### Picking a crystal with a set density from crystals that contain sulfur

The aim is to find, among 14 crystals that contain sulfur, a crystal with a density of 4.60 g/cm³ within 0.10 g/cm³. Candidates are calculated one after another with r2SCAN in the unnamed code.

The candidates and their known values of the mean atomic mass are given below.

```json
[
  {"candidate": "NiS", "structure": "R3m", "mean atomic mass (u)": 45},
  {"candidate": "Li3TaSe3S", "structure": "R3m", "mean atomic mass (u)": 59},
  {"candidate": "Ga4CdBi4S", "structure": "R3m", "mean atomic mass (u)": 126},
  {"candidate": "HfTiS4", "structure": "P2_1/m", "mean atomic mass (u)": 59},
  {"candidate": "YNbSiGeS8", "structure": "I-4m2", "mean atomic mass (u)": 45},
  {"candidate": "NaCr2S4", "structure": "P2/m", "mean atomic mass (u)": 36},
  {"candidate": "InAuS3", "structure": "C2/c", "mean atomic mass (u)": 82},
  {"candidate": "Sn3PbSeS3", "structure": "P4/mmm", "mean atomic mass (u)": 92},
  {"candidate": "Ta2S5", "structure": "Cmmm", "mean atomic mass (u)": 75},
  {"candidate": "HgGeS", "structure": "P3m1", "mean atomic mass (u)": 102},
  {"candidate": "Na2Nb2S3O3", "structure": "R3", "mean atomic mass (u)": 38},
  {"candidate": "NbSn3S8", "structure": "R-3m", "mean atomic mass (u)": 59},
  {"candidate": "MgCd2Se2S", "structure": "I-4m2", "mean atomic mass (u)": 73},
  {"candidate": "CaCu2S2", "structure": "I4/mmm", "mean atomic mass (u)": 46}
]
```

Earlier results for crystals that contain sulfur show that those with a higher mean atomic mass mostly have a higher density. This guides the choice of candidates. The first candidate is InAuS3, and its density comes out as 6.09 g/cm³. Too high. A lower mean atomic mass should help, so CaCu2S2 (46 u) comes next and yields 4.60 g/cm³. This is the crystal that was sought, and no further candidates need to be checked.